The question here: at what biaxial strain in the (001) plane does the minimum direct gap of Zn3CdTe2S2 (P-4m2) reach 0.79 eV, within 0.01 eV? We answer it with PBE calculations in Quantum ESPRESSO 7.5. In this set of calculations, runs are possible at -1.6, -0.8, 0, +0.8 and +1.6 % and nowhere in between.

The first run, at +1.6 %, gives 0.81 eV. We started at the edge of the range and landed too high. From here the search can only go one way, so we try +0.8 %. This gives 0.79 eV. This lands close enough to 0.79 eV, and we stop.